**Finding the biaxial strain in the (100) plane that gives TiNbO4 (Cmmm) the wanted density**

Here's a search for the biaxial strain in the (100) plane at which TiNbO4 (Cmmm) has a density of 5.41 g/cm³ (tolerance 0.01 g/cm³). All runs are PBEsol, done in VASP. We can only run at -3, -2, -1 and 0 %, which means the closest match among those is the best we can report.

First run: 0 %, giving 5.14 g/cm³.

As the value is too low and stretching a crystal usually lowers its density, the search shifts to -1 %. That run gave 5.23 g/cm³.

The linear estimate from the last two runs is about -3.0 %. I used the nearest available setting, -3 %, and got 5.41 g/cm³.

That sits within the tolerance of the target, so no further runs are needed. Total: three runs.